For 9 crystals of space group P4/mmm that contain fluorine, the formation energy is computed one by one with r2SCAN+D3(BJ) using VASP 6.6.1, until a value of -2.8082 eV/atom within 0.0400 eV/atom is found.

In the following table, the volume per atom known from earlier calculations is shown for each candidate.

```
candidate   volume per atom (Å³)
Li2MgHgF6                 15.255
HgPbF6                    20.842
HgSiF6                    18.096
HgGeF6                    18.446
Li2MgZnF6                 11.845
Li2MgCdF6                 14.184
Cs2CdCl2F2                28.244
Rb2CdCl2F2                26.357
HgSnF6                    20.115
```

Earlier results for crystals of space group P4/mmm that contain fluorine show that a larger volume per atom mostly goes with a higher formation energy. This is used to guide the choice of candidates.

A first calculation is made for Rb2CdCl2F2, giving -2.3643 eV/atom. Since the result is too high, a smaller volume per atom is required. The candidate HgSnF6 (20.115 Å³) gives -2.0804 eV/atom. The result for HgSnF6 moved away from the target, contrary to the rule of thumb, so the volume per atom is evidently not the only factor. The search is continued. As the value lies above the target, Li2MgZnF6 is selected, having a smaller volume per atom of 11.845 Å³. It gives -2.9836 eV/atom. A straight line through the last two results puts the target at a volume per atom of about 13.451 Å³. Of the remaining candidates, Li2MgCdF6 comes nearest (14.184 Å³) and gives -2.8115 eV/atom. This crystal is accordingly taken as the one that was looked for, and no further crystals are examined.